### Matching a target density within crystals of two elements

This section searches 12 crystals of two elements for a density of 7.007 g/cm³, with a tolerance of 0.200 g/cm³. The density is calculated for each candidate in turn, with PBEsol+D3(BJ) in GPAW. The mean atomic mass of each candidate is already known and is listed below:

| candidate | structure | mean atomic mass (u) |
|---|---|---|
| ZnO | wurtzite | 41 |
| SnO2 | Fd-3m | 50 |
| ZnO | zinc blende | 41 |
| GeC | P6_3/mmc | 42 |
| Cu3Au | Cu3Au type | 97 |
| Sb2Te3 | R-3m | 125 |
| K2S | antifluorite | 37 |
| Al2Pb | CdI2 type | 87 |
| SiO2 | fluorite | 20 |
| LiC | I4_1/acd | 9 |
| ZnSe | wurtzite | 72 |
| GeC | wurtzite | 42 |

In earlier results for crystals of two elements, mean atomic mass and density have mostly risen together, a higher mean atomic mass going with a higher density. This helps decide which candidate to try. The search starts with K2S, whose density comes out as 1.967 g/cm³. The value falls short of the target. Next is Cu3Au, which has a higher mean atomic mass (97 u), and it gives 12.948 g/cm³. On a straight line through the two latest results, the target corresponds to a mean atomic mass near 65 u. Next is ZnSe, the closest of those left at 72 u. It gives 5.529 g/cm³. A linear estimate places the target at a mean atomic mass of about 77 u. The nearest candidate still available is Al2Pb, with 87 u, and its result is 6.898 g/cm³. This is the crystal the search was looking for, found after four runs.